Problem: find the strain along [0001] under uniaxial stress at which the Fermi velocity of CdFeSO (R3m) reaches 1.860 ×10⁵ m/s within 0.005 ×10⁵ m/s. The Fermi velocity is calculated with PBEsol in VASP. Only the settings -1.5, -1, -0.5 and 0 % can be computed.

The first run, at 0 %, gives 1.889 ×10⁵ m/s.

An extreme setting was used first and gave a value above the target. The search is thus confined to the settings on the opposite side, of which -0.5 % is taken next. It yields 1.857 ×10⁵ m/s.

The result lies within the tolerance, so the search ends here.